## The pressure at which WMoO6 (P4mm) attains a given maximum zone-centre phonon frequency without LO shift

For WMoO6 (P4mm), the aim is a maximum zone-centre phonon frequency without LO shift of 1005 cm⁻¹, within 2 cm⁻¹, by adjusting the pressure. Each run is calculated with PBE in VASP 6.6.1. Runs could be performed at 0, 1.5, 3 and 4.5 GPa and at no other settings.

Starting at 0 GPa, the result is 985 cm⁻¹. The value from the first run, made at an extreme setting, lies below the target. With the search thus confined to one side, 3 GPa follows and gives 1005 cm⁻¹. With this value inside the tolerance, no further runs are needed.